Our aim is a crystal with an ionisation energy of 9.9 eV, within 0.1 eV, among 11 single layers. We calculate candidates one after the other with HSE06 in VASP. We relax the crystal structures with PBE before these calculations. For each candidate, the band gap is already known from earlier calculations:

| candidate | band gap (eV) |
|---|---|
| Bi2S3 | 1.719 |
| Si2GeP3 | 2.516 |
| Bi4TeS5 | 1.601 |
| LiAlBr4 | 4.366 |
| FePTe3 | 1.152 |
| Hf2TiSe2S4 | 1.155 |
| GeO2 | 4.873 |
| CrMoGe2Te6 | 0.877 |
| NiBr2 | 3.389 |
| GaAgBr4 | 2.636 |
| HfSn3Se2S6 | 1.400 |

For single layers, earlier results show that the ionisation energy mostly rises with the band gap, with a larger band gap giving a higher ionisation energy. This steers the search.

For LiAlBr4, the first candidate, we get 7.7 eV.

The last value lies below the target, so the next candidate needs a larger band gap. We choose GeO2 (4.873 eV), which gives 9.8 eV.

This crystal meets the criterion, and the search closes.